Finding a crystal with a chosen shear modulus among crystals of space group Pc that contain oxygen

Which of these 9 crystals of space group Pc that contain oxygen has a shear modulus of 36.35 GPa, to within 2.00 GPa? To find out, we calculate the shear modulus for one candidate at a time, using SevenNet-0 in SevenNet 0.13.0. The table below lists the formation energy of each candidate, known from earlier calculations.

```
candidate	formation energy (eV/atom)
HfNbO4	-2.942
LuTaO4	-3.305
Na2AlGaO4	-2.264
AlGaCu2O4	-1.550
ScTaO4	-3.195
SnSiO4	-2.089
Al3InO6	-2.573
HfGeO4	-2.591
AlGaAg2O4	-1.555
```

Earlier calculations on crystals of space group Pc that contain oxygen show a trend that guides our choice: crystals of this kind with a higher formation energy mostly have a lower shear modulus.

We begin the search with HfNbO4. The result is 73.34 GPa.

Since the value exceeds the target, the next candidate should have a higher formation energy. The calculation for SnSiO4, whose formation energy is -2.089 eV/atom, gives 16.18 GPa.

A straight line through the last two results puts the target at a formation energy of about -2.390 eV/atom. Of the candidates left, Na2AlGaO4 comes nearest, with -2.264 eV/atom, and it gives 36.25 GPa.

This falls within the tolerance, so the search is complete after three runs, and this crystal is our answer.